Searching crystals that contain nitrogen for a target band gap

Among 10 crystals that contain nitrogen, the aim is to find one with a band gap of 2.234 eV, within 0.100 eV, by calculating the band gap with r2SCAN in Quantum ESPRESSO 7.5 for one candidate after another. Prior to the calculations, PBE+D3(BJ) was used to relax the crystal structures. Already known for each candidate is the mean atomic mass, given in the following table.

| candidate | structure | mean atomic mass (u) |
|---|---|---|
| Zr2BrN2Cl | Pmm2 | 54.3 |
| AlBN2 | P-3m1 | 16.5 |
| ZrNCl | Pmmn | 46.9 |
| Ti2BrN2Cl | Pmm2 | 39.9 |
| TaBrN | P-3m1 | 91.6 |
| AlB5P3N3 | Cm | 18.0 |
| AlB3PN3 | P3m1 | 16.6 |
| AlB5N6 | P-62m | 13.8 |
| AlB3N4 | Pmm2 | 14.4 |
| NbBrN | P-3m1 | 62.3 |

Earlier results for crystals that contain nitrogen show that those with a higher mean atomic mass mostly have a smaller band gap, which guides the choice among these candidates.

The search starts with AlB5N6, which gives 3.967 eV. With the result above the target, ZrNCl is chosen for its higher mean atomic mass of 46.9 u. It gives 2.265 eV. The crystal thus meets the target within the tolerance, and the search ended.